This search looks for the shear strain between [010] and [001] at which the band gap of TiO2 (Pbca) equals 3.802 eV within 0.004 eV. Each run is an HSE06 calculation in VASP. The crystal structures used here had been relaxed beforehand with r2SCAN. Runs are possible at 0, +1.8, +3.6 and +5.4 %, and at no settings outside this list.

At 0 %, the first calculation yields 3.791 eV. Because the first run, at the end of the range, gave a value that was too low, I could only move in one direction. I chose +3.6 % and obtained 3.845 eV. I choose +1.8 %, between 0 % and +3.6 %, because the target lies between their results. This gives 3.802 eV. The search is complete after three runs, as the result falls within the tolerance.

The following table gives the complete sequence of runs, in the order I ran them.

| strain (%) | band gap (eV) |
|---|---|
| 0 | 3.791 |
| 3.6 | 3.845 |
| 1.8 | 3.802 |